The runs below search 15 crystals that contain palladium for one with a density of states near the Fermi level of 0.922 states/eV per atom, within 0.030 states/eV per atom. Candidates are taken in turn, and each is calculated with PBEsol in GPAW 26.7.0. The following table lists the candidates together with their volume per atom, which earlier calculations had already provided.

```
candidate          volume per atom (Å³)
ZrTiPd2Si4 (Pm)                  15.439
FePd2Pt (F-43m)                  14.336
LaCu4Pd (R3m)                    15.651
BaIn2AgPd (I4mm)                 24.939
FePdSi4 (R-3m)                   14.164
CoPdB (Ima2)                     10.056
CoPdGe (P4/nmm)                  13.286
CaLaPd4Ge4 (C2/m)                18.796
Fe2PdPt (I4/mmm)                 13.369
PdPtSiSn (Pmc2_1)                17.154
PdIr2 (I4/mmm)                   14.237
Ba2AlPd2 (Fdd2)                  26.293
Co3Pd3Si2Ge (P-6)                12.612
FePd6Pt (P4/mmm)                 14.371
ScCu2Pd (P4/mmm)                 14.403
```

Among crystals that contain palladium, earlier results indicate that a larger volume per atom mostly goes with a lower density of states near the Fermi level, so the search was steered by the volume per atom of each candidate.

The search starts with FePd2Pt, whose density of states near the Fermi level comes out at 0.785 states/eV per atom. The value falls short, so Co3Pd3Si2Ge is calculated next, as its volume per atom of 12.612 Å³ is smaller. This gives 0.917 states/eV per atom. That result matches the target of 0.922 states/eV per atom, so this crystal is the one that was sought.